# Searching crystals of space group C2/m for a target electronic permittivity

I searched 10 crystals of space group C2/m for an electronic permittivity of 5.97, allowing 0.08 either way, calculating one candidate at a time with PBEsol in the unnamed plane-wave code. Each candidate's band gap is known from earlier calculations and is given in the following table.

```
candidate   band gap (eV)
MgTa2O6               4.4
MgV2O6                2.5
Mg2SiGeO6             3.6
Mg2TiGeO6             2.3
LaYO3                 3.9
MgNb2O6               3.9
Ca2Mg4TeS5            1.6
Ba2Ag2O3              1.8
LaCO                  2.9
Al2GaCu3S6            0.9
```

In my earlier results for crystals of space group C2/m, those with a larger band gap mostly have a lower electronic permittivity. I used this to guide the choice, but only within crystals of space group C2/m.

For the first candidate, LaYO3, I obtained 4.70. The result was below the target, so the next run was MgV2O6, with its smaller band gap of 2.5 eV. It gave 4.10. Here MgV2O6 went the wrong way, contrary to the rule of thumb. Clearly more than the band gap matters, and I went on from there. Since the result was too low, the next candidate needed a smaller band gap. I chose Ca2Mg4TeS5, with 1.6 eV, and got 6.02. Since this result is within the tolerance, I stopped here. This is the crystal the search was for.